### Matching a wanted Young's modulus within crystals with the Heusler structure that contain cobalt

We search 11 crystals with the Heusler structure that contain cobalt for a Young's modulus of 260.6 GPa, allowing 6.0 GPa. The Young's modulus of each candidate is computed separately with PET-OMat-S in UPET. Earlier calculations give the formation energy of each candidate:

| candidate | formation energy (eV/atom) |
|---|---|
| MnCo2Sb | -0.09 |
| Mn2FeCo | 0.03 |
| FeCo2Si | -0.37 |
| FeCo2Sn | -0.02 |
| FeCo2Ge | -0.17 |
| Al2CoIr | -0.79 |
| In2CoCu | 0.15 |
| TiCo2Mo | -0.08 |
| TiBeCo2 | -0.44 |
| BeAlCo2 | -0.43 |
| Fe2CoRh | 0.00 |

For crystals with the Heusler structure that contain cobalt, earlier results link a higher formation energy to a lower Young's modulus in most cases. Candidates are picked with this in mind.

First, FeCo2Sn: the result is 124.4 GPa. To raise the value, the next candidate has a lower formation energy. This is TiBeCo2 at -0.44 eV/atom, giving 257.9 GPa. That meets the target of 260.6 GPa within the tolerance. The search ends here, after two runs.